Selection of crystals of space group Cm that contain selenium by entropy at 298 K

Which of 16 crystals of space group Cm that contain selenium has an entropy at 298 K of 46.7 J/(K·mol of atoms), within a tolerance of 0.7 J/(K·mol of atoms)? To answer this, the entropy at 298 K is computed for each candidate in turn with PET-OMAD-S in UPET 0.3.1. Each candidate's mean atomic mass has been determined previously and is shown below.

```json
[
  {"candidate": "MgZn3Se4", "mean atomic mass (u)": 67.0},
  {"candidate": "Cd4Te3Se", "mean atomic mass (u)": 113.9},
  {"candidate": "Zn3CdSe4", "mean atomic mass (u)": 78.1},
  {"candidate": "ZnCdSe2", "mean atomic mass (u)": 83.9},
  {"candidate": "Tl2Bi2TeSe3", "mean atomic mass (u)": 148.9},
  {"candidate": "Na2In2Se3S", "mean atomic mass (u)": 68.1},
  {"candidate": "Mg4TeSe3", "mean atomic mass (u)": 57.7},
  {"candidate": "Mg4Te3Se", "mean atomic mass (u)": 69.9},
  {"candidate": "Cd2TeSe", "mean atomic mass (u)": 107.8},
  {"candidate": "Tl2Bi2Te3Se", "mean atomic mass (u)": 161.1},
  {"candidate": "Cd2SeS", "mean atomic mass (u)": 84.0},
  {"candidate": "ZnCd3Se4", "mean atomic mass (u)": 89.8},
  {"candidate": "Na2In2SeS3", "mean atomic mass (u)": 56.3},
  {"candidate": "Cd4TeSe3", "mean atomic mass (u)": 101.8},
  {"candidate": "Mg2TeSe", "mean atomic mass (u)": 63.8},
  {"candidate": "Cd4SeS3", "mean atomic mass (u)": 78.1}
]
```

For crystals of space group Cm that contain selenium, the mean atomic mass and the entropy at 298 K have been found to rise together in most cases, which informs the selection of the next candidate.

Starting with Cd2TeSe, the calculated entropy at 298 K amounts to 45.9 J/(K·mol of atoms). The value lies below the target. The next candidate is therefore Cd4Te3Se, with a higher mean atomic mass of 113.9 u, and its calculation yields 47.0 J/(K·mol of atoms). This crystal is therefore the one sought, and the search concludes.